**Locating the biaxial strain in the (11-20) plane that gives NbN (NiAs type) a chosen Fermi velocity**

Calculations with r2SCAN, run in VASP, are used to find the biaxial strain in the (11-20) plane at which NbN (NiAs type) has a Fermi velocity of 4.59 ×10⁵ m/s to within 0.01 ×10⁵ m/s. Runs can be performed only at -0.5, 0, +0.5 and +1 %.

Starting at +1 % gives 4.31 ×10⁵ m/s. The first run used a setting at one end of the available range, and its value was too low. Only settings on one side therefore remain, and the next is 0 %, which gives 4.49 ×10⁵ m/s.

From the last two runs, a linear estimate places the target at roughly -0.56 %. The run at -0.5 %, the nearest setting, yields 4.59 ×10⁵ m/s. This is within the tolerance, so the search ends.

For reference, the runs are tabulated here in the sequence in which they were made.

```
strain (%),mean Fermi velocity (×10⁵ m/s)
1,4.31
0,4.49
-0.5,4.59
```